Among 11 films that contain phosphorus, the search looks for an electron affinity of 4.83 eV, allowing 0.04 eV. Each candidate is calculated separately with LAK in VASP 6.6.1. The structures used here come from a prior relaxation with PBE. Previous calculations provide the following band gap for the candidates.

```
candidate	crystal structure	film	band gap (eV)
AlPO4(001)	P2_1	13.5 Å	4.968
In3AsP2(100)	I-4m2	8.5 Å	1.551
GaP(110)	zinc blende	5.8 Å	0.975
AlInP2(11-20)	R3m	8.1 Å	2.058
InP(110)	zinc blende	10.5 Å	1.672
B2PN(11-20)	R3m	8.7 Å	0.780
Al4SbAsP2(010)	Cm	10.1 Å	1.219
BP(11-20)	wurtzite	4.8 Å	0.548
GaAlP2(11-20)	R3m	9.7 Å	1.681
Al2InSbP2(010)	–	12 Å, Sb at the surface	0.722
AlInAsP(11-20)	R3m	8.2 Å	1.838
```

The choice of the next candidate follows a trend from earlier results for films that contain phosphorus: where the band gap is larger, the electron affinity is mostly smaller. The calculation for In3AsP2(100) comes first and yields 3.88 eV. Too low. A crystal with a smaller band gap is chosen, BP(11-20) (0.548 eV), and gives 5.51 eV. The last two results define a straight line that reaches the target at a band gap of about 0.966 eV. The next candidate, GaP(110) (0.975 eV), gives 4.80 eV. With this result inside the tolerance, the crystal is identified and the search is complete after three runs.